At which share of Sb replaced by As does the lattice parameter c of SrZn2Sb2 (P-3m1) reach 7.341 Å, within 0.020 Å? We answer this with PW91 calculations in SIESTA. Only the settings 0, 16.7, 66.7, 83.3 and 100 % can be used.

We start at 100 %. The result is 7.273 Å. The first run used a setting at one end of the range. Its result was too low. Only settings on one side remain, so the next run uses 83.3 %. It gives 7.354 Å. The result meets the target of 7.341 Å within the tolerance. The search ends after two runs. The exact target of 7.341 Å lies at about 86.0 %, by interpolation between runs.